## Screening crystals that contain palladium for a given net spin moment per atom

Among 14 crystals that contain palladium, a crystal with a net spin moment per atom of 0.485 μB is sought, with a tolerance of 0.050 μB. Each candidate is calculated in turn, using LDA (VWN) in FLEUR. The geometries used here come from an earlier relaxation with PBEsol. The density of states near the Fermi level of each candidate is known from earlier calculations. The following table lists these values.

\begin{tabular}{lrr}
\hline
candidate & structure & DOS within 0.2 eV of the Fermi level (states/eV per atom) \\
\hline
Ni2Pd & CdI2 type & 1.7 \\
FeCo2Pd & P4/mmm & 0.9 \\
FePdPt2 & P4/mmm & 1.2 \\
Co5Pd2 & C2/m & 1.1 \\
Fe4Co2NiPd & P4mm & 1.0 \\
FeCo2Pd & Pmm2 & 1.0 \\
Fe2Pd & CdI2 type & 1.2 \\
MnPd2Sb & Heusler & 0.5 \\
FePd & P4/mmm & 0.6 \\
NiPd & R-3m & 1.7 \\
FeCoNiPd & Pmmm & 0.8 \\
CoPd & P4/mmm & 1.3 \\
CoNi4Pd5 & P-6m2 & 1.7 \\
CoNi2Pd & F-43m & 1.5 \\
\hline
\end{tabular}

Earlier results for crystals that contain palladium point to a relation between density of states near the Fermi level and net spin moment per atom. A higher density of states near the Fermi level mostly comes with a smaller net spin moment per atom. The search is guided by this relation.

The first calculation is for FePd. It yields a net spin moment per atom of 1.597 μB. The result is above the target. The next candidate, CoNi2Pd, has a higher density of states near the Fermi level of 1.5 states/eV per atom and gives 0.827 μB. Since the result lies above the target, a crystal with a higher density of states near the Fermi level is taken next: Ni2Pd, at 1.7 states/eV per atom, which gives 0.522 μB. This value is within the tolerance. The search thus ends after three runs with this crystal.